This part of the work searches over biaxial strain in the (0001) plane for HfTiSi2C4 (P3m1) until its minimum direct gap matches 1.048 eV to within 0.010 eV, using LDA calculations in SIESTA. Before these calculations, we relaxed all structures with PBE. Only -3, -1.5, 0, +1.5 and +3 % are open to us as settings for the runs.

We started at +1.5 % and got 1.026 eV. Too low so far. To see which way the value moves, we ran a second point at -1.5 % and got 0.933 eV. Wrong direction. Switching to the other side, at +3 %, we get 1.075 eV. Between the neighbouring settings +1.5 % and +3 % lies the target of 1.048 eV, and neither result lands within the tolerance. The nearest is +1.5 % at 1.026 eV. For reference, a straight line through both results hits 1.048 eV at about +2.2 %.